We ask at which thickness of a film with (11-20) faces the minimum direct gap of MgZnO2 (P3m1) reaches 2.054 eV, within 0.010 eV. PBEsol calculations in VASP 6.6.1 answer this. Calculations are available only at 4.9, 6.5, 8.2 and 9.8 Å.

The first run, at 6.5 Å, gives 2.218 eV. Too high so far. With one run, the way is unclear. We test 4.9 Å, which gives 2.249 eV. This step went in the wrong direction. At 8.2 Å, on the other side, the result is 2.113 eV. The last step went the right way but not far enough. The next run, at 9.8 Å, gives 2.058 eV. This value is close enough to 2.054 eV. The search is complete after four runs.